Among 9 crystals of the CsCl type, we look for one whose maximum zone-centre phonon frequency without LO shift lies within 8.0 cm⁻¹ of 186.3 cm⁻¹. The calculations use VASP at the PBEsol level, one candidate at a time. The candidates and their volume per atom, as found in earlier calculations, are as follows.

<table>
<tr><th>candidate</th><th>volume per atom (Å³)</th></tr>
<tr><td>MnRu</td><td>12.83</td></tr>
<tr><td>TiRe</td><td>14.64</td></tr>
<tr><td>RbI</td><td>41.32</td></tr>
<tr><td>AlFe</td><td>11.53</td></tr>
<tr><td>HfW</td><td>17.87</td></tr>
<tr><td>ScAu</td><td>18.91</td></tr>
<tr><td>CuSi</td><td>13.09</td></tr>
<tr><td>KI</td><td>37.88</td></tr>
<tr><td>CoOs</td><td>12.17</td></tr>
</table>

In earlier results for crystals of the CsCl type, crystals whose volume per atom is larger mostly have a maximum zone-centre phonon frequency without LO shift that is lower. This trend steers the search.

1. First, ScAu is calculated, giving 151.1 cm⁻¹.
2. Too low. The next choice is TiRe, whose volume per atom of 14.64 Å³ is smaller, and it yields 278.0 cm⁻¹.
3. From the last two results, a linear estimate places the target at about 17.73 Å³ in volume per atom. Among those left, HfW is nearest, with 17.87 Å³, and returns 160.2 cm⁻¹.

The search ends here without a match. On the basis of the results so far and the rule guiding the search, the wanted crystal should have a volume per atom between 14.64 Å³ and 17.87 Å³, but none of the candidates not yet calculated falls in that range. The closest result was that of HfW, at 160.2 cm⁻¹.